## A search over biaxial strain in the (001) plane for a chosen minimum direct gap of SrTiO3 (cubic perovskite)

The aim was to find the biaxial strain in the (001) plane at which the minimum direct gap of SrTiO3 (cubic perovskite) reached 2.12 eV, within 0.01 eV. This was done with PBE calculations in Quantum ESPRESSO. Before these calculations, the structures had been relaxed using PBEsol. Runs were possible at 0, +1, +2 and +3 % and at no intermediate or further settings.

The first value obtained, at 0 %, was 2.25 eV. At the outermost setting the value was too high. This left the settings on one side only, and of these +1 % was taken next. It gave 2.20 eV. A linear estimate from the last two runs put the target at about +2.6 %, so the next run was made at the nearest available setting, +3 %. It gave 2.12 eV. The result lay within the tolerance of the target, so the search for 2.12 eV was complete after three runs.